Which of 14 crystals of space group P3m1 has a maximum zone-centre phonon frequency without LO shift of 420 cm⁻¹, within 20 cm⁻¹? To answer this, the maximum zone-centre phonon frequency without LO shift is calculated for one candidate at a time with PBE+D3(BJ) in CP2K.

For each candidate, the mean nearest-neighbour distance is known from earlier calculations and is given here.

| candidate | mean nearest-neighbour distance (Å) |
|---|---|
| Cd2TeSe | 2.70 |
| ZnHgSe2 | 2.52 |
| GaAlAs2 | 2.46 |
| GaAlN2 | 1.91 |
| AlIn2Sb3 | 2.75 |
| ZnSiN2 | 1.78 |
| Al2PN | 2.04 |
| Ge3Sn | 2.54 |
| GaAlP2 | 2.36 |
| Al2AsP | 2.39 |
| In2TlP3 | 2.57 |
| AlInSbAs | 2.56 |
| SiGe3 | 2.43 |
| ZnHgSbI | 2.74 |

Earlier results for crystals of space group P3m1 show that those with a larger mean nearest-neighbour distance mostly have a lower maximum zone-centre phonon frequency without LO shift, and this guides the choice.

For the first candidate, ZnHgSbI, the maximum zone-centre phonon frequency without LO shift comes out as 203 cm⁻¹. Since the result falls short of the target, the next candidate is GaAlAs2, with a smaller mean nearest-neighbour distance of 2.46 Å. Its result is 360 cm⁻¹. Joining the last two results by a straight line gives a mean nearest-neighbour distance of roughly 2.35 Å for the target. With a mean nearest-neighbour distance of 2.36 Å, GaAlP2 is the closest of those left, and its result is 446 cm⁻¹. A linear estimate puts the target at a mean nearest-neighbour distance of about 2.39 Å. Of the remaining crystals, Al2AsP is nearest, at 2.39 Å, and it yields 422 cm⁻¹. In total four runs were needed to find the crystal that was looked for.